## MgSiO3 (R-3): finding the right pressure for a target bulk modulus

So for MgSiO3 (R-3), we're looking for the pressure where the bulk modulus comes out at 210 GPa, within 3 GPa. The runs are PET-OMAD-S, done in UPET. The choices are 0, 3, 6, 9 and 12 GPa. Those are the only settings we can run.

Let's begin at 6 GPa. We get 225 GPa.
That's too high. One run doesn't tell us which way to go. So we try 3 GPa next. It gives 211 GPa.
So the answer is 3 GPa, with 211 GPa. We needed two runs to get there.